Search over the share of Ag replaced by Li for Cu2Ag3Cl5 (C2/m), target band gap 1.2 eV, tolerance 0.1 eV. Method PBE, program SIESTA. Only the following settings are open for runs: 0, 33.3, 66.7 and 100 %.

At 100 % the first run gives 1.8 eV. The starting setting was the end of the available range, and its value was too high. The search can move in one direction only. Next: 66.7 %, giving 1.2 eV. That meets the target 1.2 eV within tolerance. Search stopped after two runs.